We look for a crystal with a minimum direct gap of 5.13 eV, within 0.20 eV, among 12 crystals that contain aluminium. Candidates are calculated one at a time with LAK, using VASP 6.6.1. Previous calculations provide the formation energy for all candidates, summarised here.

| candidate | formation energy (eV/atom) |
|---|---|
| YScAl2O6 (P-3m1) | -3.570 |
| Sc2AlInO6 (R3) | -3.214 |
| YAl2GaN4 (Cm) | -1.191 |
| HfAlAu (half-Heusler) | -0.512 |
| Al3Sb2As (P3m1) | -0.314 |
| LuYAl2O6 (R32) | -3.606 |
| ScAl3N4 (P-43m) | -1.543 |
| YSc2Al2N5 (R3m) | -1.591 |
| ScAl2In3N6 (P31m) | -0.855 |
| SrTiAl2O6 (R32) | -3.096 |
| Al4SbAs3 (Pmm2) | -0.472 |
| Al2InN3 (P3m1) | -0.985 |

In earlier results for crystals that contain aluminium, the formation energy and the minimum direct gap mostly move in opposite directions, so that a higher formation energy tends to mean a smaller minimum direct gap. The candidates are picked with this in mind.

The search begins with ScAl2In3N6. Its minimum direct gap is 1.94 eV. This is too low, so the next candidate has a lower formation energy: Sc2AlInO6, whose formation energy is -3.214 eV/atom. It gives 4.75 eV. From the last two results, a straight line reaches the target at a formation energy of roughly -3.533 eV/atom. The remaining candidate closest to this is YScAl2O6, at -3.570 eV/atom, and it gives 5.15 eV. This crystal meets the requirement, and the search ends here.